Using VASP at the LDA level, we calculate the elastic constant C11 of 10 crystals that contain cadmium one at a time until a value of 124 GPa, within 9 GPa, is found.

For each candidate, the formation energy is already available from earlier calculations and is reported below.

| candidate | formation energy (eV/atom) |
|---|---|
| Mg2CdO3 (P-3m1) | -2.4679 |
| Be3CdSe3S (R3m) | -0.7383 |
| CdO (zinc blende) | -1.1958 |
| CdTe (wurtzite) | -0.3549 |
| MgCdGe (half-Heusler) | -0.1257 |
| MgZn2CdO4 (P4/mmm) | -1.8364 |
| CdHgTeSe (P3m1) | -0.2701 |
| Na2Cd3Te4 (P-43m) | -0.4899 |
| CdHgS2 (P-4m2) | -0.4577 |
| Mg2CdCu (Heusler) | -0.0671 |

The choice of candidates is guided by the observation, from earlier results for crystals that contain cadmium, that a higher formation energy tends to coincide with a lower elastic constant C11.

The first candidate, Mg2CdCu, gives an elastic constant C11 of 81 GPa. As this falls short of the target, a crystal with a lower formation energy is chosen next: CdHgS2, with -0.4577 eV/atom, which gives 97 GPa. From a linear estimate through the last two points, the target should lie at a formation energy of approximately -1.1168 eV/atom. We therefore calculate CdO (-1.1958 eV/atom), the nearest remaining candidate, obtaining 126 GPa. Agreement with 124 GPa is achieved within the tolerance, identifying this crystal as the one sought.